Which of the crystals that contain carbon has the wanted mean nearest-neighbour distance

Which of 17 crystals that contain carbon has a mean nearest-neighbour distance of 2.2526 Å, within 0.0200 Å? The mean nearest-neighbour distance is calculated for one candidate at a time, with PBEsol in ABINIT.

Known beforehand is the mean atomic mass of each candidate:

<table>
<tr><th>candidate</th><th>structure</th><th>mean atomic mass (u)</th></tr>
<tr><td>ZrTi2C3</td><td>I4/mmm</td><td>37.2</td></tr>
<tr><td>Ta3C2</td><td>P6_3/mmc</td><td>113.4</td></tr>
<tr><td>MgCdC2O6</td><td>R-3</td><td>25.7</td></tr>
<tr><td>TaMoCN</td><td>P4/mmm</td><td>75.7</td></tr>
<tr><td>Nb5C2N3</td><td>P-6m2</td><td>53.1</td></tr>
<tr><td>In2CO</td><td>P-6m2</td><td>64.4</td></tr>
<tr><td>RuW2MoC4</td><td>Pmm2</td><td>76.6</td></tr>
<tr><td>HfMoSi2C4</td><td>P3m1</td><td>47.3</td></tr>
<tr><td>ZrAlWC</td><td>P-6m2</td><td>78.5</td></tr>
<tr><td>Ta2VSiC2</td><td>I4mm</td><td>77.5</td></tr>
<tr><td>MoC</td><td>WC type</td><td>54.0</td></tr>
<tr><td>Ti2GeC</td><td>P6_3/mmc</td><td>45.1</td></tr>
<tr><td>SiC</td><td>Pnnm</td><td>20.0</td></tr>
<tr><td>Nb2AsC</td><td>P6_3/mmc</td><td>68.2</td></tr>
<tr><td>NbAlWC</td><td>P-3m1</td><td>78.9</td></tr>
<tr><td>Si5C3</td><td>P-43m</td><td>22.1</td></tr>
<tr><td>Zr5C2N3</td><td>P-6m2</td><td>52.2</td></tr>
</table>

We can use a trend here. Earlier results for crystals that contain carbon show that the mean nearest-neighbour distance is mostly larger where the mean atomic mass is higher. This points to the next candidate.

For Nb2AsC, the first candidate, the calculation gives 2.3240 Å.

That is too high. So a crystal with a lower mean atomic mass comes next: MoC, whose mean atomic mass is 54.0 u. It gives 2.1819 Å.

A straight line through the last two results puts the target at a mean atomic mass of about 61.1 u. Of those left, In2CO comes nearest, at 64.4 u. It gives 2.2353 Å.

It meets the tolerance. This crystal is the answer, found after three runs.